For KNaZn2F6 (Fm-3m), the strain along [001] under uniaxial stress giving a uniaxial stress of 2.9 GPa, with a tolerance of 0.3 GPa, was searched for. The calculations were carried out at the PW91 level using SIESTA 5.4.2. Runs are available at -3, -1.5, +1.5 and +3 % only.

The starting point was -1.5 %, for which -1.7 GPa was found. So far the result is too low. It is known that more stretching needs more tensile stress. Accordingly, +1.5 % is chosen as the next setting, and 1.8 GPa is obtained. According to a straight line through the last two runs, the target lies at about +2.4 %. The closest setting available, +3 %, gave 2.9 GPa. The target of 2.9 GPa is thus met within the tolerance, and the search is ended after three runs.